At what pressure does the volume per atom of Si3Ge2SnC2 (Pm) come to 14.27 Å³, within 0.09 Å³? Calculations with r2SCAN in VASP 6.6.1 answer this. The available settings are limited to 0, 5, 10, 15 and 20 GPa.

The first run, at 0 GPa, gives 15.63 Å³. Our current value is too high, and pressure lowers the volume per atom. The search therefore moves to 10 GPa, which gives 14.45 Å³. The last step went the right way but not far enough, so we go on to 15 GPa. It gives 14.01 Å³. Neither 10 GPa nor 15 GPa, which are neighbours among the settings, gives a result within the tolerance, although the target of 14.27 Å³ lies between their results. The closest is 10 GPa, with 14.45 Å³. A straight line between the two points reaches the target at about 12.0 GPa.